Films that contain nitrogen: selection by ionisation energy

Which of 10 films that contain nitrogen has an ionisation energy of 5.151 eV, within 0.080 eV? Candidates are run in turn with PBEsol in VASP 6.6.1.

Starting point: band gap per candidate, from earlier calculations.

```
candidate          crystal structure                    film  band gap (eV)
In5P3N2(100)                    Imm2                   3.9 Å           1.54
Si2N2O(110)                   Cmc2_1                   9.4 Å           3.62
Ga4Sb2AsN(11-20)                   –   8 Å, N at the surface           0.29
Al3GaIn2N6(10-10)                  –  9 Å, In at the surface           1.18
YSc4N5(100)                     I4/m                  10.8 Å           0.22
Li3N(10-10)                   P6/mmm                  15.6 Å           0.92
GaIn2N3(11-20)                  P3m1                   3.4 Å           1.35
Ga4SbAsN2(11-20)                   –  7 Å, Sb at the surface           0.54
NaNO2(100)                      Imm2                   5.3 Å           2.19
NaLiH4N2(010)                   Fdd2                   8.4 Å           2.33
```

Among films that contain nitrogen, a larger band gap has mostly gone with a higher ionisation energy in earlier results, and the search uses this to choose the next candidate.

1. Starting with NaNO2(100), the calculated ionisation energy is 5.310 eV.
2. Too high. Moving to a smaller band gap, In5P3N2(100) (1.54 eV) is calculated and yields 5.473 eV.
3. Contrary to the guiding rule, In5P3N2(100) is further from the target. Other factors besides band gap are involved, and the search goes on. Since the result is above target, Al3GaIn2N6(10-10) is chosen for its smaller band gap of 1.18 eV. It gives 5.197 eV.

That matches the target of 5.151 eV, so this crystal is the one sought. The search is complete after three runs.